Among 12 crystals that contain selenium, one with a band gap of 1.707 eV, within 0.080 eV, is sought. Each candidate gets its own GLLB-SC calculation in GPAW 26.7.0. Geometries come from an earlier relaxation with r2SCAN.

The mean atomic mass is already known for every candidate and is listed below.

| candidate | structure | mean atomic mass (u) |
|---|---|---|
| VCu3Se2S2 | Cmm2 | 58.0 |
| SrSeS | Cmmm | 66.2 |
| Mg2SeS | I-42d | 39.9 |
| Pb3TeSe2 | C2/m | 151.2 |
| Zn2Hg2SeS3 | P3m1 | 88.4 |
| SiSnSe4 | I-4 | 77.1 |
| In2CdSe4 | I-4 | 94.0 |
| Sn4Pb2Se5S | Cm | 109.7 |
| Be3Cd3SeS5 | P3m1 | 50.3 |
| MgCd2Te2Se | P3m1 | 97.2 |
| Pb4Se3S | R-3m | 137.2 |
| Zn2Cd2TeSe3 | Cm | 90.0 |

Among crystals that contain selenium, a higher mean atomic mass has mostly gone with a smaller band gap in earlier results, so that guides which candidate to try.

Starting with SiSnSe4: 2.938 eV.

That is too high, so the next candidate should have a higher mean atomic mass: Sn4Pb2Se5S, with 109.7 u, which gives 0.353 eV.

A straight line through the last two results puts the target at a mean atomic mass of about 92.6 u. Of those left, In2CdSe4 comes nearest (94.0 u) and gives 1.996 eV.

Linear estimate from the last two results: a mean atomic mass of about 96.8 u. Next is MgCd2Te2Se (97.2 u), the closest left, with 1.874 eV.

Nothing found after four runs. Going by the results and the search rule, the mean atomic mass sought lies between 97.2 u and 109.7 u. No remaining candidate sits in that interval. The nearest result was that of MgCd2Te2Se, 1.874 eV.